**Reaching a target density in AlGaAu (half-Heusler) by varying the biaxial strain in the (001) plane**

Goal: a density of 8.851 g/cm³ for AlGaAu (half-Heusler), within 0.010 g/cm³, by choosing the biaxial strain in the (001) plane. Method: PBEsol, run in Quantum ESPRESSO 7.5. Runs are available only at 0, +1.5, +3 and +4.5 %.

At 0 %, the first run yields 8.933 g/cm³. At this point the value is too high. A known fact helps here: stretching a crystal usually lowers its density. It points the search toward +3 %. The value for +3 % is 8.765 g/cm³. The last two runs define a straight line. That line hits the target at roughly +1.5 %. The run at +1.5 %, the nearest setting, gives 8.857 g/cm³. The result is close enough to 8.851 g/cm³. The search is complete after three runs.